At what biaxial strain in the (001) plane does the density of NbV2MoO8 (Pmmm) reach 5.21 g/cm³, to within 0.01 g/cm³? We answer this with calculations using PBE in Quantum ESPRESSO. Only the settings -1.6, -0.8, 0, +0.8 and +1.6 % are open to calculation, and no values in between can be tried.

We begin at 0 % and obtain 5.28 g/cm³.

So far the value is too high. Physics gives a clear hint here: stretching a crystal usually lowers its density. Following that hint, we move to +0.8 % and obtain 5.21 g/cm³.

This meets the tolerance, and no further runs are needed.